This entry searches 9 crystals that contain titanium for a density of 5.33 g/cm³, within 0.10 g/cm³. Each candidate is calculated in turn with PBE in VASP. Each candidate is listed below with its mean atomic mass, which is already known.

```
candidate,structure,mean atomic mass (u)
TiTa,zinc blende,114.41
Ti3Al,P-6m2,42.65
Ti2Cl,P4/mmm,43.73
Ti2NbC3,P-6m2,37.45
Ti2Os,I4_1/amd,95.32
Ti3H2,P4/mmm,29.12
HfTi2S4,I4/mmm,57.49
Y2TiB3,P6/mmm,43.02
Ca2Ti,P4/nmm,42.67
```

Earlier results for crystals that contain titanium show that a higher mean atomic mass mostly goes with a higher density. This guides the choice of candidates. Ti2Cl is calculated first. It gives 4.35 g/cm³. The result is below the target. The next candidate should have a higher mean atomic mass. HfTi2S4, at 57.49 u, gives 5.31 g/cm³. This crystal is the one sought. The search ends.